We sought the pressure at which the mean nearest-neighbour distance of WMo3Se2S6 (Cm) reaches 2.403 Å, within 0.001 Å, using r2SCAN+D3(BJ) calculations in VASP. Runs are available at 0, 1.5, 3 and 6 GPa and at no other settings.

Starting at 1.5 GPa, we obtain 2.416 Å.

The current value is too high. As pressure usually brings the atoms closer together, the appropriate next setting is 3 GPa, and this yields 2.411 Å.

The last two values, joined by a straight line, point to about 5.4 GPa. Since 6 GPa is the closest available setting, it was used next and gives 2.403 Å.

This meets the target within the tolerance, and the search is therefore complete.